Among 8 crystals of three elements, one with a minimum direct gap of 1.0 eV, within 0.1 eV, was sought. Candidates were calculated one after another with PBE+D3(BJ), using SIESTA. Structural relaxation had been done beforehand with PBEsol. The following table gives the known mean atomic mass of each candidate.

| candidate | mean atomic mass (u) |
|---|---|
| Mg2SiO4 (P-3m1) | 20 |
| Si3Ge3N8 (R-3m) | 30 |
| MgCd4Se5 (I-4m2) | 87 |
| InAuS3 (C2/c) | 82 |
| MgZn3O4 (P3m1) | 36 |
| Na3I2Br (P-6m2) | 67 |
| Ge3SnO8 (Immm) | 39 |
| Al5As2P3 (Imm2) | 38 |

The choice of candidates followed earlier results for crystals of three elements, in which a higher mean atomic mass mostly came with a smaller minimum direct gap.

Mg2SiO4 was calculated first. Its minimum direct gap was 4.8 eV.

Since the value exceeded the target, the next candidate was MgCd4Se5, with a higher mean atomic mass of 87 u. Its result was 1.1 eV.

This was the crystal sought, and the search ended after two runs.